Exercise: search 9 crystals that contain arsenic for an effective electron mass of 0.25 mₑ. The tolerance is 0.02 mₑ. We calculate one candidate at a time with r2SCAN in VASP. We already know the band gap for every candidate from earlier calculations. They are collected in the following table.

| candidate | structure | band gap (eV) |
|---|---|---|
| Zr2As3PS12 | Pm | 1.45 |
| SrAs2S6 | P-31m | 0.46 |
| AlB2As2P | P3m1 | 1.02 |
| AlGaIn8As10 | Cm | 0.31 |
| MgAs4 | P2_1/c | 0.34 |
| AlGa4SbAs4 | Cm | 0.72 |
| K4CdAs2 | R-3m | 0.98 |
| AlGa3Sb2As2 | Pmm2 | 0.57 |
| Be2SiSnSb3As | P1 | 0.31 |

For crystals that contain arsenic, earlier results link the band gap to the effective electron mass. A larger band gap mostly comes with a larger effective electron mass. The search follows this trend.

1. Step 1: calculate AlGa4SbAs4. The result is 0.06 mₑ.
2. This is too low. So we choose a crystal with a larger band gap: AlB2As2P, with 1.02 eV. It gives 0.36 mₑ.
3. A linear estimate from the last two results suggests a band gap of about 0.91 eV. Among those left, K4CdAs2 is nearest, at 0.98 eV. Its result is 0.26 mₑ.

That is close enough to 0.25 mₑ. This crystal is our answer.